Target: a mean nearest-neighbour distance of 2.4222 Å for CdGeP2 (I-42d), within 0.0010 Å, to be reached by adjusting the biaxial strain in the (001) plane. Runs use HSE06 in VASP 6.6.1. Possible settings: 0, +1.5, +3 and +4.5 % only.

The first run, at 0 %, gives 2.3929 Å.

Stretching a crystal usually moves its atoms apart. With the current value too low, that points to +3 %, which gives 2.4122 Å.

A straight line through the last two runs reaches the target at about +4.6 %. The nearest available setting is +4.5 %, which gives 2.4216 Å.

This is within the tolerance, so the search ends.